# Searching crystals of space group C2/m for a target band gap

Goal: among 11 crystals of space group C2/m, one with a band gap of 0.99 eV, within 0.20 eV. Candidates run one by one with PBE in Quantum ESPRESSO 7.5. The input structures are PBEsol relaxed structures. Mean atomic mass is known for all candidates and listed here:

| candidate | mean atomic mass (u) |
|---|---|
| Sc5InN6 | 35.30 |
| Pb7Bi4Se13 | 138.04 |
| Hf2TiVO8 | 48.65 |
| TiAlBi2O6 | 58.88 |
| MgSiO3 | 20.08 |
| Sc3Al2GaN6 | 28.55 |
| ScAlInN3 | 38.13 |
| NbInO4 | 45.29 |
| Al2O3 | 20.39 |
| TiW4 | 156.65 |
| Fe2SO | 39.94 |

For crystals of space group C2/m, earlier results link a higher mean atomic mass mostly to a smaller band gap, which guides the next choice.

1. Run 1 is Fe2SO, with band gap at 0.00 eV.
2. The result is too low, so Al2O3 follows, its mean atomic mass lower at 20.39 u. Result 4.66 eV.
3. Linear estimate from the last two results: mean atomic mass about 35.79 u. Closest remaining is Sc5InN6, at 35.30 u, giving 0.54 eV.
4. That is too low, so the next candidate has a lower mean atomic mass: Sc3Al2GaN6, with 28.55 u. It gives 1.01 eV.

It is within tolerance, so this is the crystal sought.